**Searching among crystals that contain tin for a target band gap**

The question is which of 13 crystals that contain tin reaches a band gap of 0.500 eV, to within 0.100 eV. Each candidate is calculated in turn using HSE03 in VASP 6.6.1. The calculations used crystal structures that had been relaxed beforehand with r2SCAN. For every candidate, the mean atomic mass is known beforehand, as shown below.

| candidate | mean atomic mass (u) |
|---|---|
| Si13Sn (R3) | 34.6 |
| ZnSnN2 (Pmc2_1) | 53.0 |
| GeSnSb2Te4Se (Cm) | 113.8 |
| GeSnO4 (P321) | 42.6 |
| Si7Sn9 (Cm) | 79.1 |
| SnO2 (P4_2/nmc) | 50.2 |
| Si3Ge6SnPb2 (P31m) | 87.8 |
| K2SnI6 (Fm-3m) | 106.5 |
| TiGe4SnO12 (C2) | 36.1 |
| ZrWSn2Se4S4 (C2/m) | 79.7 |
| GeSn (wurtzite) | 95.7 |
| Mg2SiSnO6 (Cm) | 29.1 |
| SrTi2SnO6 (P4/mmm) | 39.8 |

The next candidate was chosen using a trend from earlier results for crystals that contain tin: a higher mean atomic mass mostly goes with a smaller band gap.

Starting with Si3Ge6SnPb2, the calculated band gap is 0.000 eV. Since the value is too low, the next candidate is Si7Sn9, with a lower mean atomic mass of 79.1 u. Its result is 0.292 eV. The value lies below the target. The next candidate, ZnSnN2, has a lower mean atomic mass of 53.0 u and gives 1.096 eV. We stopped after three runs because no untried candidate has a mean atomic mass between 53.0 u and 79.1 u. According to the results and the search rule, this is the range where the wanted crystal should lie. Among the computed crystals, Si7Sn9 was closest, at 0.292 eV.